# Selection by density within crystals of two elements

Among 17 crystals of two elements, a crystal is sought whose density lies within 0.3 g/cm³ of 12.5 g/cm³. The density is obtained candidate by candidate from PET-MAD-S 1.6 calculations in UPET.

The mean atomic mass of each candidate is already known and is listed in the following table.

<table>
<tr><th>candidate</th><th>structure</th><th>mean atomic mass (u)</th></tr>
<tr><td>CdP4</td><td>P2_1/c</td><td>47.26</td></tr>
<tr><td>HfTi</td><td>Cm</td><td>113.18</td></tr>
<tr><td>Al3W2</td><td>I4/mmm</td><td>89.73</td></tr>
<tr><td>CuO</td><td>rock salt</td><td>39.77</td></tr>
<tr><td>TiRh</td><td>CsCl type</td><td>75.39</td></tr>
<tr><td>SiGe</td><td>Fmmm</td><td>50.36</td></tr>
<tr><td>GeS</td><td>rock salt</td><td>52.34</td></tr>
<tr><td>MoP</td><td>P6_3/mmc</td><td>63.46</td></tr>
<tr><td>In2S3</td><td>R-3c</td><td>65.16</td></tr>
<tr><td>ZnNi</td><td>P4/mmm</td><td>62.04</td></tr>
<tr><td>PtSn</td><td>P6/mmm</td><td>156.90</td></tr>
<tr><td>TaSe4</td><td>P4/mcc</td><td>99.37</td></tr>
<tr><td>HfTi</td><td>Pmm2</td><td>113.18</td></tr>
<tr><td>GaSb</td><td>rock salt</td><td>95.74</td></tr>
<tr><td>InAu3</td><td>Cu3Au type</td><td>176.43</td></tr>
<tr><td>Ti3Ru</td><td>Cmcm</td><td>61.17</td></tr>
<tr><td>AlNi</td><td>CsCl type</td><td>42.84</td></tr>
</table>

Within crystals of two elements, earlier results suggest that the density is mostly higher where the mean atomic mass is higher. The candidates are chosen with this in mind.

The search started from GaSb, for which the calculated density is 6.7 g/cm³. The result lies below the target. Accordingly, InAu3 was selected, whose mean atomic mass of 176.43 u is higher. Its calculation yielded 15.8 g/cm³. Joining the last two results by a straight line gives a mean atomic mass of about 147.17 u for the target. Among those left, PtSn (156.90 u) is nearest, and its result was 12.4 g/cm³. As this agrees with the target of 12.5 g/cm³, the crystal in question is the one sought, found after three runs.